Among 14 crystals of space group F-43m, the task is to find a crystal whose band gap is 5.80 eV to within 0.20 eV. The band gap is calculated with HSE06@PBE, in GPAW, candidate by candidate. The crystal structures had been relaxed beforehand with r2SCAN. The table gives the known mean atomic mass for every candidate.

```json
[
  {"candidate": "SrCaZrHfO6", "mean atomic mass (u)": 49.3},
  {"candidate": "ZrSiO4", "mean atomic mass (u)": 30.6},
  {"candidate": "SrCaZrSnO6", "mean atomic mass (u)": 43.4},
  {"candidate": "Zn4SiSnO8", "mean atomic mass (u)": 38.3},
  {"candidate": "NaSrHfNbO6", "mean atomic mass (u)": 47.8},
  {"candidate": "BeWO4", "mean atomic mass (u)": 42.8},
  {"candidate": "BaSrCaMoO6", "mean atomic mass (u)": 45.7},
  {"candidate": "KCaZrTaO6", "mean atomic mass (u)": 44.7},
  {"candidate": "K2InBO4", "mean atomic mass (u)": 33.5},
  {"candidate": "CsRbTl2Cl6", "mean atomic mass (u)": 84.0},
  {"candidate": "CdZnS2", "mean atomic mass (u)": 60.5},
  {"candidate": "Cd2TeSe", "mean atomic mass (u)": 107.8},
  {"candidate": "Na4WMoO8", "mean atomic mass (u)": 35.7},
  {"candidate": "BeMoO4", "mean atomic mass (u)": 28.2}
]
```

Earlier results for crystals of space group F-43m show that those with a higher mean atomic mass mostly have a smaller band gap, which guides the choice.

The search starts with KCaZrTaO6, which gives 4.61 eV. The result falls short, so a lower mean atomic mass is tried: ZrSiO4, at 30.6 u, gives 6.46 eV. By a linear estimate, the target corresponds to a mean atomic mass of about 35.6 u. Of the remaining candidates, Na4WMoO8 is closest at 35.7 u. Its result is 6.42 eV. As the value is above the target, SrCaZrSnO6 is chosen next for its higher mean atomic mass of 43.4 u. It yields 5.64 eV. Close enough to 5.80 eV, so this crystal is the one looked for.